Among 8 sheets that contain hafnium, one with an electron affinity of 3.424 eV within 0.040 eV is sought. Candidates are calculated one after the other with LDA using Quantum ESPRESSO. For each candidate, the band gap has been determined in previous calculations, as summarised in the table below.

```
candidate                   form  band gap (eV)
Hf2Se3S             single layer          0.368
HfSe2               single layer          0.412
HfS2       turned 180°, S over S          0.858
ZrHfN2Cl2           single layer          2.117
HfO2                    3 layers          4.726
ZrHfBr2N2           single layer          1.792
ZrHfI2N2            single layer          0.734
Hf4Se5S3            single layer          0.466
```

Among sheets that contain hafnium, a larger band gap has generally been found to accompany a smaller electron affinity in earlier results. The selection of candidates is guided accordingly.

As the first candidate, Hf2Se3S is calculated, yielding an electron affinity of 5.308 eV. Since the result exceeds the target, the next candidate is chosen with a larger band gap. This is ZrHfN2Cl2, with a band gap of 2.117 eV, and its calculation yields 4.693 eV. This value is too high, so a crystal with a larger band gap is considered next: HfO2, whose band gap is 4.726 eV. It gives 3.423 eV. The deviation from the target lies within the tolerance. This crystal is accordingly the one sought, found after three runs.